**Searching crystals of space group P-3m1 for a chosen transverse speed of sound**

Among 11 crystals of space group P-3m1, one with a transverse speed of sound of 2.0 km/s within 0.1 km/s is the goal. We compute the transverse speed of sound candidate by candidate with PBEsol in VASP. The following table reports the volume per atom of each candidate as known from earlier calculations.

| candidate | volume per atom (Å³) |
|---|---|
| NiCuSb2 | 17.88 |
| CuAuGe2 | 16.99 |
| ZnCdC2N4 | 11.79 |
| AlIn2As3 | 21.13 |
| Cs2RbCl3 | 32.44 |
| Sc2Al3Ni | 16.26 |
| Ga3Pt2 | 16.27 |
| ZrSi2N3 | 9.25 |
| Cs3P2Cl9 | 28.71 |
| AlGa2N3 | 9.04 |
| Ti3Al2Mo | 15.62 |

Earlier results indicate that, within crystals of space group P-3m1, the transverse speed of sound is mostly lower where the volume per atom is larger. This trend guides the selection.

For the first candidate, ZrSi2N3, the calculation gives 5.4 km/s. Too high, so we pick a crystal with a larger volume per atom. The choice is Cs3P2Cl9, at 28.71 Å³, which gives 1.6 km/s. To raise the result, the next candidate is NiCuSb2, whose volume per atom of 17.88 Å³ is smaller. It gives 2.3 km/s. From the last two results, a linear estimate places the target at a volume per atom of about 22.52 Å³. We choose AlIn2As3, whose volume per atom of 21.13 Å³ is nearest, and obtain 2.0 km/s. With this result, the search has found the crystal it looks for.